# Selecting by maximum zone-centre phonon frequency without LO shift among crystals of space group P3m1 that contain lead

Among 10 crystals of space group P3m1 that contain lead, I wanted to find one with a maximum zone-centre phonon frequency without LO shift of 405.7 cm⁻¹, allowing 20.0 cm⁻¹. Rather than calculating all of them, I computed the maximum zone-centre phonon frequency without LO shift with PET-OMat-S in UPET for one candidate after another. The table below gives the mean nearest-neighbour distance for each candidate, as obtained in earlier calculations.

```
candidate   mean nearest-neighbour distance (Å)
MgPb2Se2S                                 2.890
Ge2PbC3                                   2.027
Mg5PbS6                                   2.498
Li18Si3Pb5                                2.684
GeSn2Pb3                                  2.842
Si5Pb                                     2.409
Sn2PbC3                                   2.213
ZnHgPbSe3                                 2.660
Si5Ge5Pb2                                 2.457
Si2PbC3                                   1.937
```

Earlier results for crystals of space group P3m1 that contain lead show that those with a larger mean nearest-neighbour distance mostly have a lower maximum zone-centre phonon frequency without LO shift. I use this to guide the choice of the next candidate.

A first calculation, for MgPb2Se2S, gives 229.1 cm⁻¹.

Since the value falls short of the target, the next candidate should have a smaller mean nearest-neighbour distance. I chose ZnHgPbSe3 (2.660 Å) and obtained 182.1 cm⁻¹.

Against the tendency I had assumed, ZnHgPbSe3 moves the value away from the target. This shows that the mean nearest-neighbour distance does not determine everything. The search continues. As the value is too low, I went on to Si5Pb, whose mean nearest-neighbour distance of 2.409 Å is smaller. The calculation gives 468.3 cm⁻¹.

From the last two results, a linear estimate gives a mean nearest-neighbour distance of about 2.464 Å for the target. The candidate left with the closest mean nearest-neighbour distance is Si5Ge5Pb2 (2.457 Å), and it gives 420.1 cm⁻¹.

With this, I have found the crystal sought. The search took four runs.